The goal is a band gap of 1.10 eV, within 0.10 eV. The candidates are 10 crystals of space group P3m1 that contain nitrogen. We compute them one by one using PBE+rVV10L in VASP. From earlier calculations, we already know the volume per atom of each candidate. Here they are.

| candidate | volume per atom (Å³) |
|---|---|
| Zn2IN | 20.2 |
| YGaInN3 | 12.4 |
| YAlInN3 | 12.0 |
| Zn2NCl | 17.0 |
| YScInN3 | 13.0 |
| GaAlN2 | 11.1 |
| InAlN2 | 13.2 |
| Hf2MoCN2 | 11.4 |
| AlBN2 | 8.3 |
| ScAlN2 | 12.5 |

For crystals of space group P3m1 that contain nitrogen, a larger volume per atom mostly goes with a smaller band gap. That is what earlier results show. So it guides which candidate we pick. First up is InAlN2, which gives 0.85 eV. Too low. We move to ScAlN2, whose volume per atom is smaller at 12.5 Å³. That gives 3.11 eV. Too high. We move to YScInN3, whose volume per atom is larger at 13.0 Å³. That gives 1.16 eV. This is close enough to 1.10 eV. So this crystal is the one we wanted.